The question addressed here is what share of Si replaced by Bi gives NiSi2 (fluorite) a density of states near the Fermi level of 0.349 states/eV per atom, to within 0.007 states/eV per atom. Each step is a calculation with PBE, carried out in CP2K 2026.2. The crystal structures had been relaxed beforehand with LDA, not with the method used for these calculations. The available settings are limited to 0, 6.25, 12.5 and 25 %.

A first calculation at 25 % returns 0.418 states/eV per atom.

The first run used a setting at one end of the available range, and its value was too high. Only settings on one side therefore remain, and the next is 12.5 %, which gives 0.352 states/eV per atom.

This meets the target within the tolerance, and the search finished after two runs.